The aim is to find, among 12 crystals that contain magnesium, one whose effective hole mass equals 1.21 mₑ within 0.05 mₑ. Candidates are calculated one at a time with PW91, using GPAW. Prior to these calculations, the structures were relaxed with PBEsol. For each candidate, the band gap from earlier calculations is given below.

| candidate | structure | band gap (eV) |
|---|---|---|
| MgSnO2 | P2_1/m | 1.781 |
| Mg2SiGeN4 | P2_1 | 3.518 |
| Mg4TeSeS2 | Pm | 1.698 |
| MgTeH2O5 | C2/c | 2.522 |
| MgZnSe2 | P3m1 | 1.645 |
| Mg3Zn5SeS7 | P3m1 | 1.775 |
| Mg4ZnCdAs4 | Pm | 0.536 |
| Na2Mg2CS | P4mm | 0.702 |
| CsMgCl3 | R-3m | 5.144 |
| NaMgHBr2 | P2/m | 3.707 |
| Mg3Ti2O7 | Cmc2_1 | 2.946 |
| MgGeO2 | P2_1/m | 2.182 |

Among crystals that contain magnesium, a larger band gap mostly goes with a larger effective hole mass, according to earlier results. The search uses this trend.

The calculation begins with MgTeH2O5 and yields 2.78 mₑ. Since the result exceeds the target, the next candidate has a smaller band gap. This is Mg4ZnCdAs4 (0.536 eV), which gives 0.33 mₑ. The linear estimate from the last two results places the target near a band gap of 1.249 eV. The closest remaining candidate is MgZnSe2, at 1.645 eV, which yields 0.34 mₑ. Being below the target, the result calls for a larger band gap. The next candidate, MgSnO2 at 1.781 eV, gives 1.19 mₑ. This crystal is therefore the one sought, found after four runs.